## Which biaxial strain in the (010) plane gives In2TeS (Fmmm) the mean nearest-neighbour distance we want

Goal: find the biaxial strain in the (010) plane at which the mean nearest-neighbour distance of In2TeS (Fmmm) is 2.8548 Å, give or take 0.0020 Å. The calculations are done with r2SCAN in VASP. Runs can only be done at the following settings: 0, +1, +2 and +3 %.

The first run, at 0 %, gives 2.8294 Å.

The value so far is too low. Since stretching a crystal usually moves its atoms apart, the next setting to try is +2 %, and it gives 2.8542 Å.

The target of 2.8548 Å is met within the tolerance, and the search ends here.